Screening crystals of space group P3m1 that contain tin by elastic constant C33

Among 16 crystals of space group P3m1 that contain tin, we look for one whose elastic constant C33 is 238.20 GPa, to within 8.00 GPa. Each candidate is calculated in turn with MACE-MPA-0, using MACE. Earlier calculations give the volume per atom of every candidate. These values are collected in the following table.

| candidate | volume per atom (Å³) |
|---|---|
| BaSrSnPbO6 | 19.412 |
| GeSnPb7C7 | 19.988 |
| Mg4Si3SnN8 | 11.959 |
| Si6GeSn2C7 | 13.118 |
| Co3Ni4Sn4 | 14.586 |
| ZrSi5SnC5 | 13.153 |
| InCu3Au3Sn5 | 21.588 |
| Mg4SiSnO8 | 11.751 |
| Si7GeSnC7 | 12.210 |
| Ge2Sn | 27.018 |
| ZnSnAsP | 24.947 |
| CdAg2Sn | 21.535 |
| PtSnPbC | 21.515 |
| V3Ge2Sn2C3 | 16.463 |
| SnPb3C4 | 18.273 |
| Si11Sn | 21.647 |

The choice is guided by what earlier results show for crystals of space group P3m1 that contain tin: a larger volume per atom usually comes with a lower elastic constant C33.

Starting with PtSnPbC, we find an elastic constant C33 of 155.36 GPa. The value falls short, so we pick Co3Ni4Sn4, whose volume per atom is smaller at 14.586 Å³. It yields 237.88 GPa. The result meets the target of 238.20 GPa within the tolerance, and this crystal is the one sought.